### Tuning the band gap of SnO (P4/nmm) by number of layers

Using PBE+rVV10L in VASP, we search for the number of layers at which SnO (P4/nmm) has a band gap of 2.988 eV, to within 0.100 eV. Prior to these calculations, the structures were relaxed with PBE+D3(BJ). Calculations are available only at 1, 2, 3 and 4 layers.

The calculation at 2 layers, the starting point, gives 1.013 eV. This is below the target, and a single run does not show which way to move, so a second run is made at 3 layers. It gives 0.475 eV.

The direction of the last step was wrong. The run at 1 layer, on the opposite side, yields 2.985 eV. The target of 2.988 eV is thus met within the tolerance, and the search stops here.